**Screening of crystals that contain nitrogen for a target elastic constant C44**

Among 12 crystals that contain nitrogen, one with an elastic constant C44 of 90.5 GPa, within 3.0 GPa, was sought. The elastic constant C44 was calculated for one candidate at a time with MACE at the MACE-MPA-0 level.

The candidates are listed below together with their volume per atom, taken from earlier calculations.

```
candidate	structure	volume per atom (Å³)
Ga2In3N5	R-3m	11.677
Ti3Nb2N5	I4/mmm	10.138
Cr3WN4	P-6m2	8.851
YScGaN3	P3m1	11.895
ZrNbWN3	I4mm	11.435
Zr2CrN	P6_3/mmc	16.008
CrMoN2	P3m1	9.270
MgSnN2	P3m1	14.503
SrCuN	P6_3/mmc	15.480
Ta3V3N4	P4mm	10.915
YSc2GaN4	P4/mmm	12.172
InB3N4	P-43m	8.141
```

Among crystals that contain nitrogen, a larger volume per atom has mostly been found together with a lower elastic constant C44 in earlier results. The choice of the next candidate is guided by this. For InB3N4, calculated first, the result was 95.5 GPa. Since the last result was too high, a candidate with a larger volume per atom was taken. For Cr3WN4 (8.851 Å³), 119.6 GPa was obtained. For Cr3WN4, the deviation from the target increased, in contradiction to the rule of thumb. Factors other than the volume per atom must contribute, and further candidates were considered. Since the last result was too high, a candidate with a larger volume per atom was taken. For Ta3V3N4 (10.915 Å³), 89.7 GPa was obtained. The target of 90.5 GPa is thus met within the tolerance, and the search is concluded after three runs.